# Setting the volume per atom of SrLi2SnS4 (I-42m) by variation of strain along [100] under uniaxial stress

The aim was to find the strain along [100] under uniaxial stress at which the volume per atom of SrLi2SnS4 (I-42m) reached 21.876 Å³, within 0.020 Å³. This was determined by calculations with PBE+D3(BJ) in SIESTA. Runs were possible only at the following settings: -1.2, 0, +1.2 and +2.4 %.

Starting at +2.4 %, the calculation gave a value of 22.106 Å³. The current value was too high, and because stretching a crystal usually gives it more volume, the search turned to the side this implied. At +1.2 % the result was 21.990 Å³. A linear estimate from the last two runs placed the target near 0.0 %. The run was made at the closest available setting, 0 %, and gave 21.878 Å³. As this was within the tolerance, the search stopped at that point.